Using rev-vdW-DF2 in VASP 6.6.1, I looked for the biaxial strain in the (001) plane that brings the minimum direct gap of MnPS3 (C2/m) to 1.053 eV, to within 0.010 eV. I should say that runs are possible at -3, -1.5, 0, +1.5 and +3 % and at nothing in between.

The first run, at +3 %, gave 1.172 eV. Next comes 0 %, with a result of 1.049 eV. The reason for this choice is that the first run, at an end of the available settings, gave a value that was too high, which leaves only one side open. That meets the target within the tolerance, so there was no need to go further. In all, the search used two runs. Interpolating between the runs, exactly 1.053 eV would be reached at about +0.10 %.